The goal is to find, among 13 crystals of two elements, a crystal whose longitudinal speed of sound is 5.323 km/s to within 0.200 km/s. The longitudinal speed of sound was computed with r2SCAN+rVV10 in VASP 6.6.1, candidate by candidate. From earlier calculations we already know the mean nearest-neighbour distance of every candidate:

| candidate | structure | mean nearest-neighbour distance (Å) |
|---|---|---|
| SnSe | rock salt | 2.99 |
| InP | wurtzite | 2.55 |
| GaN | zinc blende | 1.95 |
| InN | wurtzite | 2.16 |
| Tl2Te5 | I4/m | 2.93 |
| YN | zinc blende | 2.28 |
| NbB2 | P6/mmm | 2.01 |
| GeSe | rock salt | 2.80 |
| TaRu3 | Cu3Au type | 2.74 |
| CdO | rock salt | 2.35 |
| InN | zinc blende | 2.16 |
| PbSe | rock salt | 3.07 |
| InSb | wurtzite | 2.82 |

Looking at earlier results for crystals of two elements, those with a larger mean nearest-neighbour distance tend to have a lower longitudinal speed of sound. I used that to pick candidates. The first calculation is for GeSe. It gives 4.793 km/s. Too low means going to a smaller mean nearest-neighbour distance. For InP (mean nearest-neighbour distance 2.55 Å) the result is 4.932 km/s. The value falls short, so the search moves to a smaller mean nearest-neighbour distance. CdO, with 2.35 Å, comes out at 5.292 km/s. It's within the tolerance, so this is the one. Total: three runs.